# Finding the pressure at which Fe5Ni3Pt2 (P2/m) reaches a target density

The aim of this numerical experiment is to find the pressure at which the density of Fe5Ni3Pt2 (P2/m) reaches 12.584 g/cm³, within 0.060 g/cm³, using PET-OMat-S calculations in UPET. The setup permits computations at 0, 4, 8 and 12 GPa, and no further settings are included in the series.

Starting at 4 GPa, we obtain 12.012 g/cm³.

As the current result is too low and pressure raises the density, the search continues on the side this indicates, with 12 GPa. That run gives 12.603 g/cm³.

This lies within the tolerance around the target of 12.584 g/cm³, so the search ends here after two runs.